## Which of the crystals that contain aluminium has the formation energy I need

Goal: find which of 10 crystals that contain aluminium comes to a formation energy of -1.3883 eV/atom, within 0.0700 eV/atom. I ran PBE in SIESTA, one candidate after another.

From earlier calculations I have the volume per atom for every candidate:

| candidate | structure | volume per atom (Å³) |
|---|---|---|
| YSc2Al2InN6 | C2 | 11.50 |
| Ti2AlCu | P3m1 | 15.72 |
| AlInO3 | cubic perovskite | 10.36 |
| AlNi2As | Pmn2_1 | 13.66 |
| Al5Ni2CuPtIr | Cm | 14.46 |
| Al3NiAg3 | Cm | 15.63 |
| Al7Ni | P-6m2 | 15.50 |
| AlGeAsSe | P4/mmm | 20.81 |
| LuAlGa2O6 | R3 | 10.62 |
| Al2GaBAs4 | P-42m | 21.33 |

In earlier results for crystals that contain aluminium, the formation energy is mostly higher when the volume per atom is larger. This trend guides the choice.

I started with AlInO3, which gives -1.8808 eV/atom. Too low. I moved to YSc2Al2InN6, whose volume per atom is larger at 11.50 Å³, and got -1.3528 eV/atom. This crystal is the match, and the search is finished after two runs.